Goal: find the pressure at which the density of Ti3NbSi2Ge2 (Pmmm) reaches 6.079 g/cm³, within 0.020 g/cm³. Calculations with PBE in CP2K answer this. The settings open to us are limited to 0, 2.5, 5 and 7.5 GPa.

First run at 0 GPa gives 5.746 g/cm³. Next run: 2.5 GPa, chosen because the value is too low and pressure raises the density. It gives 5.859 g/cm³.

A linear estimate from the last two runs points to about 7.4 GPa. The closest available setting, 7.5 GPa, gives 6.069 g/cm³. Target reached within the tolerance after three runs, so no further runs are needed.